AgCl (rock salt): share of Ag replaced by Na required for a target density

Calculations with PBE+D3(BJ) in CP2K determine at which share of Ag replaced by Na the density of AgCl (rock salt) reaches 4.020 g/cm³ within 0.200 g/cm³. Computations were restricted to 0, 25, 50 and 100 %.

We start at 100 %, which gives 2.199 g/cm³. With the first run at an end of the range and its value too low, the remaining candidates all lie on one side. 50 % comes next and yields 3.889 g/cm³. The target of 4.020 g/cm³ is thus met within tolerance, after two runs.